The aim here is to find the pressure at which the lattice parameter a of K3LiO2 (Pn-3m) reaches 5.65 Å, to within 0.02 Å. This was done with calculations using r2SCAN in VASP. It should be said that runs could only be carried out at 0, 4, 8, 12 and 16 GPa, and no intermediate settings were considered.

At 12 GPa, the first calculation gives 5.73 Å.

It is known that pressure usually shortens the lattice parameters. As the result up to this point was too high, this pointed towards 16 GPa, which gave 5.65 Å.

This is within the tolerance, so the search ended here.